For WTe2 (single layer), where does the electron affinity hit 3.6 eV, to within 0.1 eV, as we vary the biaxial strain in its plane? We find out with HSE06@PBE in GPAW. Before any of this, the structures had been relaxed with a different method, PBEsol. We're limited here, because the only settings available for a run are 0, +1, +2 and +3 %.

Beginning at 0 %, the result is 3.1 eV. An extreme setting was tried first, and its value is too low. The search therefore moves to the remaining side, starting with +2 %, which yields 3.4 eV. From the last two runs, a straight line suggests about +3.3 %. So +3 % is next, being the nearest we have, and it comes out at 3.6 eV. So we have hit the target of 3.6 eV within the tolerance, and it took three runs in total.